**Search over pressure for the target mean nearest-neighbour distance of SnSiO4 (Pmma)**

At which pressure does the mean nearest-neighbour distance of SnSiO4 (Pmma) come to 1.6988 Å, within 0.0010 Å? Calculations with PBE in VASP answer this. Calculations can be carried out for 0, 1.5, 3, 4.5 and 6 GPa only, and at no other setting.

Run 1 at 0 GPa: 1.7187 Å.

The current value is too high. Since pressure usually brings the atoms closer together, the next run uses 1.5 GPa. It gives 1.7114 Å.

From a straight line through the two latest results, the target falls at roughly 4.1 GPa. The closest available setting is 4.5 GPa. It yields 1.6981 Å.

This is within tolerance of the target, and the search ends.